The aim of this part of the work was to locate the share of Se replaced by S for which the lattice parameter a of SnPbSe3 (single layer) equals 3.7982 Å within a tolerance of 0.0100 Å. The calculations were carried out with rev-vdW-DF2 in VASP. Since runs are possible only at 0, 16.7, 66.7, 83.3 and 100 %, the answer is restricted to these values.

At 0 %, the initial run gives 3.9907 Å. With the first run at the edge of the range giving too high a value, the search could continue in one direction only, and the run at 66.7 % then gave 3.8656 Å. The direction of the last step was correct, but its size was insufficient. A run further along, at 83.3 %, gives 3.8274 Å. Drawing a straight line through the last two points suggests that the target is reached at roughly 96 %. At the nearest available setting, 100 %, the calculation yields 3.8000 Å. The result is thus within the tolerance, and the search concluded after four runs in total.